**PbSe (rock salt): adjusting the volume per atom to set the band gap**

The question is at which volume per atom the band gap of PbSe (rock salt) reaches 0.30 eV, within 0.01 eV. I answered it with RPBE+D3(BJ) calculations in VASP. Runs are restricted to the following settings: 26.951, 27.524, 28.098 and 29.244 Å³.

I started at 29.244 Å³, which gives 0.44 eV. The opening run was at the limit of the settings and gave too high a value. All other settings are therefore on the same side, and 27.524 Å³ came next. It returned 0.23 eV. A linear estimate from the last two points puts the target near 28.10 Å³. The closest setting that can be run is 28.098 Å³, and it gives 0.30 eV. That is within the tolerance, so the search stops here.